Reaching a target lattice parameter c in Ba3Ti2SnO9 (P4/mmm) by adjusting the pressure

We want to find the pressure at which Ba3Ti2SnO9 (P4/mmm) has a lattice parameter c of 11.900 Å, give or take 0.020 Å. To find it, we run PET-OMat-S calculations in UPET. The available settings are limited to 0, 4, 8 and 16 GPa.

The first calculation is done at 0 GPa. It comes out at 12.230 Å. Our current value is too high, and pressure usually shortens the lattice parameters. The search therefore moves to 4 GPa, which gives 12.130 Å.

Drawing a straight line through the last two results, we expect the target near 13.2 GPa. We take the closest available setting, 16 GPa, and get 11.888 Å. The result falls within the tolerance, so the search is finished after three runs.

All the runs from this section are collected in the following table, in the order in which they were done.

\begin{tabular}{lr}
\hline
pressure (GPa) & c (Å) \\
\hline
0 & 12.230 \\
4 & 12.130 \\
16 & 11.888 \\
\hline
\end{tabular}